Which of 10 crystals of space group R-3m has a Fermi velocity of 7.30 ×10⁵ m/s, within 0.10 ×10⁵ m/s? The Fermi velocity is calculated for one candidate at a time, with LDA in Quantum ESPRESSO 7.5. The crystal structures had been relaxed with rev-vdW-DF2 before these calculations. For all candidates, the mean atomic mass is known beforehand. The values are listed below.

```json
[
  {"candidate": "WS2", "mean atomic mass (u)": 82.7},
  {"candidate": "Ba2N", "mean atomic mass (u)": 96.2},
  {"candidate": "Ca2N", "mean atomic mass (u)": 31.4},
  {"candidate": "NiTe", "mean atomic mass (u)": 93.1},
  {"candidate": "Ge", "mean atomic mass (u)": 72.6},
  {"candidate": "TiGe", "mean atomic mass (u)": 60.2},
  {"candidate": "PtTe", "mean atomic mass (u)": 161.3},
  {"candidate": "TaGe", "mean atomic mass (u)": 126.8},
  {"candidate": "PdTe", "mean atomic mass (u)": 117.0},
  {"candidate": "Sr2N", "mean atomic mass (u)": 63.1}
]
```

Earlier results for crystals of space group R-3m show that those with a higher mean atomic mass mostly have a higher Fermi velocity. This was used to guide the choice of candidates.

1. First, NiTe is calculated, giving a Fermi velocity of 5.86 ×10⁵ m/s.
2. A crystal with a higher mean atomic mass is required, as the last value is too low. PdTe, whose mean atomic mass is 117.0 u, yields 7.38 ×10⁵ m/s.

The target of 7.30 ×10⁵ m/s is matched within the tolerance by this crystal, and the search was closed after two runs.